## Controlling the lattice parameter a of Nb3Co2NiRu6 (Pmm2) through the pressure

To determine the pressure at which Nb3Co2NiRu6 (Pmm2) attains a lattice parameter a of 3.7752 Å, within 0.0030 Å, a series of PBE calculations was carried out in SIESTA. Only the settings 0, 4, 8 and 12 GPa can be examined, as the runs are restricted to these values.

A first run at 0 GPa produces 3.8309 Å. Because pressure usually shortens the lattice parameters, a result that is too high points to the side of the range where 4 GPa lies, and the run at that setting gave 3.8088 Å.

Continuing in the same direction, the calculation at 12 GPa gives 3.7745 Å. This is close enough to the target of 3.7752 Å, and the search ended after three runs.